**Among crystals of three elements: a crystal with a specified shear modulus**

This brief searches 10 crystals of three elements for a shear modulus of 140.56 GPa within 5.00 GPa. Candidates are calculated one by one with PET-MAD-S 1.6 in UPET 0.3.1.

The volume per atom of each candidate, from earlier calculations, is listed below.

| candidate | structure | volume per atom (Å³) |
|---|---|---|
| Al3InSb4 | P-4m2 | 30.817 |
| CsRb3Au4 | Im-3m | 35.042 |
| SnSiO4 | Cmmm | 9.875 |
| Mg5Cd3S8 | P222 | 23.631 |
| Si4SnC5 | Cm | 11.376 |
| AlCu2Ag | R-3m | 13.552 |
| Al3P2N | Imm2 | 16.529 |
| YMgAg | P-62m | 23.253 |
| TiWSi4 | F222 | 13.497 |
| TiTaSi2 | Pmmm | 15.032 |

Among crystals of three elements, a larger volume per atom has mostly gone with a lower shear modulus in earlier results. The choice follows this.

The first candidate is AlCu2Ag, with a shear modulus of 33.48 GPa.

As the value is below the target, Si4SnC5 is chosen next for its smaller volume per atom of 11.376 Å³. It yields 156.68 GPa.

Above target. Next is TiWSi4, whose volume per atom is larger, at 13.497 Å³. It returns 136.10 GPa.

This crystal is the one sought, and the search ends.